The maximum zone-centre phonon frequency without LO shift of 13 crystals that contain selenium is computed candidate by candidate at the PBE level in VASP 6.6.1 until a value of 117.4 cm⁻¹ within 8.0 cm⁻¹ is obtained.

The mean atomic mass of each candidate, known beforehand, is listed below.

\begin{tabular}{lrr}
\hline
candidate & structure & mean atomic mass (u) \\
\hline
AgSbTeSe & P3m1 & 109.05 \\
Cd3HgSe2S2 & Cm & 94.99 \\
AlAgSe2 & I-42d & 73.20 \\
PbSe & P6\_3/mmc & 143.09 \\
In2HgSe4 & I-4 & 106.59 \\
NiPdTeSe & P3m1 & 92.92 \\
MgZn2Se3 & P3m1 & 65.33 \\
Pb6Se5S & C2/m & 139.18 \\
Zn2Hg2SeS3 & P3m1 & 88.39 \\
ScSnSe2I & I-4m2 & 89.70 \\
Zn5CdSe2S4 & P3m1 & 60.46 \\
Pb3SeS2 & P3m1 & 127.45 \\
Mg5Se2S3 & R3m & 37.56 \\
\hline
\end{tabular}

Among crystals that contain selenium, a lower maximum zone-centre phonon frequency without LO shift has mostly been found together with a higher mean atomic mass in earlier work. The selection is guided accordingly.

A value of 159.2 cm⁻¹ is obtained for Pb6Se5S, the first candidate. The value exceeds the target, so a candidate with a higher mean atomic mass is chosen. For PbSe (143.09 u), 117.6 cm⁻¹ is obtained. This crystal is therefore the one sought, and the search was ended after two runs.